### Dependence of the net spin moment per atom of CaHfFe2O6 (R32) on pressure

Calculations with PBEsol in GPAW 26.7.0 are used to determine the pressure at which CaHfFe2O6 (R32) has a net spin moment per atom of 0.563 μB, within 0.003 μB. Runs can be carried out at 0, 1.5, 3 and 6 GPa, and at no other settings.

For the first run, at 0 GPa, the value obtained is 0.572 μB. Because the opening run at the extreme end of the range already produced a value above the target, the search could move in one direction only. At 1.5 GPa the result was 0.565 μB. Since the target of 0.563 μB is met within the tolerance, the search stops here.